Using GPAW with HSE06@PBE, a series of runs for CaZnTeSe (R3m) was made to locate the pressure that gives a minimum direct gap of 2.197 eV to within 0.010 eV. Prior to computing the properties, each structure was relaxed with PBEsol. Runs are restricted to 0, 1.5, 3 and 6 GPa.

A value of 2.075 eV is obtained in the first run, at 0 GPa. The first run was made at one end of the available range, and its result was too low. Only settings on one side of it therefore remain, and the next run uses 3 GPa, which gives 2.204 eV. Thus 3 GPa is the setting sought, with 2.204 eV, reached in two runs.